**Tuning the density of TiTaCo2Ru2 (Imm2) through the biaxial strain in the (010) plane**

For TiTaCo2Ru2 (Imm2), we look for the biaxial strain in the (010) plane that brings the density to 11.605 g/cm³, allowing a deviation of 0.030 g/cm³, and we do so by running r2SCAN calculations in VASP. Here the choice is limited: a run can be performed at -4.5, -3, -1.5 and 0 %, and at no other setting.

The first run, at 0 %, gives 11.092 g/cm³. To correct a value that is too low, we use the fact that stretching a crystal usually lowers its density. It points to -1.5 % as the next setting, for which we find 11.266 g/cm³. If we draw a straight line through the last two results, it meets the target at roughly -4.4 %. We therefore run at -4.5 %, the closest setting available, and obtain 11.610 g/cm³. This meets the target of 11.605 g/cm³ within the tolerance, which brings the search to an end.